# Strain along [010] under uniaxial stress and the band gap of Sb2Se3 (Pnma)

The task is to locate the strain along [010] under uniaxial stress for which the band gap of Sb2Se3 (Pnma) equals 0.73 eV, with a tolerance of 0.01 eV. All runs use PBE+D3(BJ) in VASP 6.6.1. Runs can be carried out at 0, +1, +2 and +3 %, and at no other settings.

For the first run, at 0 %, the value obtained is 0.82 eV. Because the opening run at the extreme end of the range already produced a value above the target, the search could move in one direction only. At +1 % the result was 0.77 eV.

The last two runs, joined by a straight line, point to roughly +1.8 %. Since +2 % is the nearest setting available, it is calculated next and gives 0.72 eV. That value is acceptable, and the search is complete.